## Screening crystals that contain zirconium by formation energy

Which of 9 crystals that contain zirconium has a formation energy of -0.662 eV/atom, within 0.040 eV/atom? Candidates are calculated one at a time, using PBE in VASP.

The table lists the volume per atom for each candidate. The values come from earlier calculations.

```
candidate,volume per atom (Å³)
MgZr4AlC2 (P-6m2),18.3
ZrHfCr2N4 (P2/m),10.3
ScZrRu6C2 (P4/mmm),13.6
ZrHf2CN2 (I4/mmm),12.1
Zr4Co4Sb3P (P-43m),18.1
ZrHf3N2 (Cc),15.6
ZrHfPb2S6 (Pmm2),26.3
Zr3Ni3Sb4 (I-43d),19.0
SrCaZrTiO6 (P4/n),12.8
```

Earlier results for crystals that contain zirconium show a trend. Those with a larger volume per atom mostly have a higher formation energy. This guides the choice. The search starts with ZrHfCr2N4. The result is -1.100 eV/atom. Too low. ZrHf2CN2, with a larger volume per atom of 12.1 Å³, comes next. It yields -1.535 eV/atom. The rule of thumb fails for ZrHf2CN2. The result moved away from the target. The volume per atom is only a partial guide. Since the value was below the target, Zr4Co4Sb3P was tried next, with a larger volume per atom of 18.1 Å³. The result was -0.772 eV/atom. The linear estimate calls for a volume per atom near 19.0 Å³. The closest remaining candidate is Zr3Ni3Sb4, with 19.0 Å³. The result is -0.661 eV/atom. This is the crystal sought. The search ends after four runs.